Candidates: 14 crystals with the zinc-blende structure. Wanted: a maximum zone-centre phonon frequency without LO shift of 211.59 cm⁻¹, allowing 10.00 cm⁻¹. Each is calculated in turn with MACE-MPA-0 in MACE.

Bulk modulus for each candidate, from earlier calculations:

```
candidate  bulk modulus (GPa)
NbC                    135.59
HgS                     48.41
GaAs                    64.63
GaN                    153.01
HfC                    144.97
AlAs                    85.62
HgO                     81.59
SiGe                    75.20
GaP                     80.21
InP                     68.79
BAs                    173.06
InN                    111.66
InAs                    52.53
ZnS                     70.89
```

Earlier results for crystals with the zinc-blende structure show that those with a higher bulk modulus mostly have a higher maximum zone-centre phonon frequency without LO shift. Used this to choose the next candidate.

Began with InP and got 281.95 cm⁻¹. Result above target. Next candidate HgS, whose bulk modulus of 48.41 GPa is lower. It gives 149.98 cm⁻¹. The last two results, joined by a straight line, meet the target at a bulk modulus of about 57.92 GPa. Of the remaining crystals, InAs (52.53 GPa) is closest. It gives 205.69 cm⁻¹. This is the crystal sought (target 211.59 cm⁻¹). Search stopped after three runs.